**Searching crystals of space group R-3m for a given mean nearest-neighbour distance**

The mean nearest-neighbour distance is to be 2.0994 Å, within 0.0300 Å, for one of 11 crystals of space group R-3m. Candidates are calculated singly with PBEsol, using the unnamed code.

The mean atomic mass, already known for each candidate, is listed below.

```
candidate    mean atomic mass (u)
HfNb3O8                     48.77
Zr4HfSe10                   88.87
La3LuZr4O14                 53.66
ZrSi5N8                     24.55
RhMo                        99.43
Zr2AlN                      55.86
CaPbCl4                     64.85
Ag4Te3                     116.33
MgSn2P2                     64.73
CdAg2                      109.38
Hf2CO                       96.25
```

For crystals of space group R-3m, earlier results show the mean nearest-neighbour distance is mostly larger where the mean atomic mass is higher. That points the way.

The calculation for Ag4Te3, taken first, gives 2.8457 Å. Above target, so the next candidate has a lower mean atomic mass. This is La3LuZr4O14, at 53.66 u, giving 2.1349 Å. A linear estimate from the last two results gives a mean atomic mass of roughly 50.53 u. The closest remaining candidate is HfNb3O8, at 48.77 u, which gives 2.1169 Å. We have found the crystal matching 2.0994 Å, after three runs.